Locating a desired value of effective hole mass among crystals of three elements

Which of 12 crystals of three elements comes to an effective hole mass of 0.89 mₑ, within 0.04 mₑ, was determined through successive PBEsol calculations in GPAW 26.7.0, one candidate per run. Earlier calculations give the minimum direct gap for each candidate, as shown below.

```
candidate	minimum direct gap (eV)
AlBN2 (Pmc2_1)	4.56
CaHfO3 (cubic perovskite)	3.90
NbFeBi (half-Heusler)	1.30
Si3SnO8 (Pmmm)	3.06
Na3AsSe4 (I-43m)	0.38
LuNiP (half-Heusler)	1.18
PbSeO4 (C2/c)	3.40
TiPdSn (half-Heusler)	1.25
Al3Sb2As (I-4m2)	0.91
CaCd2P2 (P-3m1)	0.88
ScAuO2 (P6_3/mmc)	1.96
Mg3Se2S (P3m1)	2.56
```

The choice was guided by earlier results for crystals of three elements, in which a larger minimum direct gap usually accompanied a larger effective hole mass.

Starting with CaHfO3, the calculation gives an effective hole mass of 1.25 mₑ. The value being too high, the search turns to Si3SnO8, which has a smaller minimum direct gap (3.06 eV). Its calculated value is 1.37 mₑ. The outcome for Si3SnO8 runs counter to the expected trend, so the minimum direct gap cannot be the sole guide. As the value is above the target, NbFeBi is chosen next for its smaller minimum direct gap of 1.30 eV, and it gives 0.94 mₑ. Drawing a straight line through the last two points suggests a minimum direct gap of roughly 1.10 eV, and LuNiP, at 1.18 eV, is the closest candidate left. Its value is 0.23 mₑ. Too low a value calls for a larger minimum direct gap, so TiPdSn, with 1.25 eV, follows and gives 0.92 mₑ. This crystal is therefore the one that was sought, and the search ended there.